Which of 11 crystals of space group I4/mmm has a Fermi velocity of 3.5 ×10⁵ m/s, within 0.3 ×10⁵ m/s? We calculate the Fermi velocity one candidate at a time with rSCAN in VASP 6.6.1. The crystal structures were relaxed beforehand with PBE. We list the known mean atomic mass for each candidate here.

```
candidate  mean atomic mass (u)
VNi2                         56
Ni2W                        100
MnCo2Ni                      58
Pt2Si                       139
FePd3                        94
TaNi2                        99
AlCo2Ni                      51
InCo2Ni                      73
In                          115
Co2NiPt                      93
BaSi2                        64
```

In earlier results for crystals of space group I4/mmm, candidates with a higher mean atomic mass were mostly those with a higher Fermi velocity. This informs which one we try next.

TaNi2 comes first, and its Fermi velocity is 4.5 ×10⁵ m/s.

The value is above the target. The next candidate should have a lower mean atomic mass. Co2NiPt has 93 u, and it gives 4.1 ×10⁵ m/s.

To bring the value down, the search moves to a lower mean atomic mass and takes InCo2Ni (73 u), which gives 3.5 ×10⁵ m/s.

The search ends here, since this crystal is the one that matches 3.5 ×10⁵ m/s.